We search 10 films that contain niobium for a surface energy of 2.94 J/m². The tolerance is 0.09 J/m². Candidates are calculated one at a time with r2SCAN+rVV10 in the unnamed code.

The following table lists the mean nearest-neighbour distance of the candidates. All values come from earlier calculations.

```
candidate        crystal structure    film  mean nearest-neighbour distance (Å)
NbNiO4(001)                   P2/c   9.9 Å                                1.858
NbN(10-10)               NiAs type  10.3 Å                                2.167
Nb2O5(010)                    Pmmn   6.4 Å                                1.865
MgNb2S4(001)                  Pnnm   5.0 Å                                2.395
Nb8In(110)                  I4/mmm   6.9 Å                                2.785
NbAlO4(010)                   Pbcn  11.3 Å                                1.828
Nb2Ni(100)                  I4/mcm  12.3 Å                                2.535
Nb2Al3Cu(10-10)           P6_3/mmc  13.3 Å                                2.600
LiNbO3(0001)                   R-3   9.5 Å                                1.911
NbVO5(010)                      Cm   5.5 Å                                1.735
```

We know something from earlier results. In films that contain niobium, the surface energy is mostly higher when the mean nearest-neighbour distance is larger. The search uses this. First candidate: NbAlO4(010), with a surface energy of 1.43 J/m². Below the target, so we move to a larger mean nearest-neighbour distance. MgNb2S4(001) (2.395 Å) yields 1.58 J/m². The last result is too low. So the next candidate has a larger mean nearest-neighbour distance: Nb8In(110), at 2.785 Å. It gives 2.87 J/m². That crystal meets the target of 2.94 J/m². The search ends after three runs.